Goal: a defect formation energy of 8.20 eV, within 0.30 eV, among 11 indium vacancies. Method: MACE-MPA-0 in MACE, applied to one candidate after another.

The following table lists the outward shift of the neighbours of the candidates. All values come from earlier calculations.

| candidate | crystal structure | defect | mean outward shift of neighbours (Å) |
|---|---|---|---|
| InCuSn2O6 | R3 | In vacancy, cell of 39 atoms | 0.1 |
| ScInTe2 | R3m | In vacancy, cell of 27 atoms | 0.0 |
| GaIn3Sb4 | R3m | In vacancy (site 1 of 3), cell of 31 atoms | −0.4 |
| Al3In | I4/mmm | In vacancy, cell of 35 atoms | −0.1 |
| Sc3InO | Pm-3m | In vacancy, cell of 34 atoms | 0.0 |
| Hf2InPt2Sb | I-42d | In vacancy, cell of 23 atoms | 0.0 |
| In4As3P | R3m | In vacancy (site 4 of 4), cell of 31 atoms | −0.3 |
| GaInAs2 | P-4m2 | In vacancy, cell of 31 atoms | −0.3 |
| In2CdO4 | spinel | In vacancy, cell of 27 atoms | 0.2 |
| GaIn3O6 | R3 | In vacancy (site 1 of 3), cell of 39 atoms | 0.2 |
| AlGaInN3 | Pmm2 | In vacancy (site 2 of 2), cell of 23 atoms | 0.2 |

Earlier results for indium vacancies show a trend. Those with a larger outward shift of the neighbours mostly have a higher defect formation energy. We use this to guide the choice.

We calculate the In vacancy in Al3In first. Its defect formation energy is 0.28 eV.

Below the target, so we move to a larger outward shift of the neighbours. The In vacancy in In2CdO4 (0.2 Å) yields 8.06 eV.

This is the crystal we were looking for. Its result matches the target, 8.20 eV.